The target is an ionisation energy of 5.665 eV for MgO (wurtzite), with a tolerance of 0.008 eV. Runs with r2SCAN in VASP are made at different values of the thickness of a film with (10-10) faces until it is met. Runs can be carried out at 5.7, 8.6, 11.4 and 14.3 Å, and at no other setting.

The search begins at 11.4 Å, which yields 5.629 eV. Since the value is too low and one run gives no trend, a further run follows at 14.3 Å. It gives 5.628 eV.

The last change took the value further from the target. The setting is moved to the other side, to 5.7 Å. The result is 5.788 eV. Since the target falls between the values at 5.7 Å and 11.4 Å, the next setting is 8.6 Å. The result is 5.662 eV. This lies within the tolerance of the target, and the search ends.